Target: a minimum direct gap of 3.7 eV, tolerance 0.1 eV, among 11 crystals of three elements. The calculations use HSEsol in VASP and treat one candidate at a time. Structure relaxation precedes these calculations and uses r2SCAN.

The table gives the known mean atomic mass of each candidate.

| candidate | mean atomic mass (u) |
|---|---|
| Ga2Se2S (Cm) | 65.9 |
| ScAsO4 (Cmmm) | 30.6 |
| Cs2TeI6 (Fm-3m) | 128.3 |
| Ge3Te2Se (I4/mmm) | 92.0 |
| MgCdO2 (Pmmn) | 42.2 |
| GaIn3S6 (R3) | 60.7 |
| MgMnO2 (P2_1/m) | 27.8 |
| LiInO2 (P6_3/mmc) | 38.4 |
| Mg3Te2Se (Imm2) | 67.8 |
| Ga2AsP (P3m1) | 61.3 |
| TlPbI3 (cubic perovskite) | 158.5 |

For crystals of three elements, earlier results link a higher mean atomic mass to a smaller minimum direct gap in most cases. The search uses this to pick candidates.

The candidate Ga2Se2S goes first and gives 1.6 eV.

The result stays under the target. The next candidate, MgMnO2, has a lower mean atomic mass (27.8 u) and gives 3.7 eV.

The result matches the target of 3.7 eV within the tolerance. This is the crystal the search looks for.